### Finding the strain along [010] under uniaxial stress that gives SiGeSn2O8 (Cmmm) its target minimum direct gap

This memo tracks a search: for SiGeSn2O8 (Cmmm), what strain along [010] under uniaxial stress brings the minimum direct gap to 1.54 eV within 0.01 eV? Each run uses PBEsol in GPAW 26.7.0. The choice is restricted to the settings we can actually run, which are -3, -2, -1 and 0 %.

The first run, at 0 %, gives 1.41 eV. Too low at the very first setting, which was already at the edge of the range. So the search can only continue on one side, and -1 % is the next stop. It returns 1.46 eV. The straight line through the two most recent runs hits the target around -2.6 %. At -3 %, the nearest available setting, we get 1.57 eV. A linear estimate from the last two points puts the target near -2.5 %, so we run the closest setting, -2 %, and get 1.52 eV. The search ends without a match. -3 % and -2 % are neighbouring settings whose results bracket 1.54 eV, yet both miss the tolerance. Best available: -2 %, with 1.52 eV. Interpolating linearly between them gives about -2.4 %.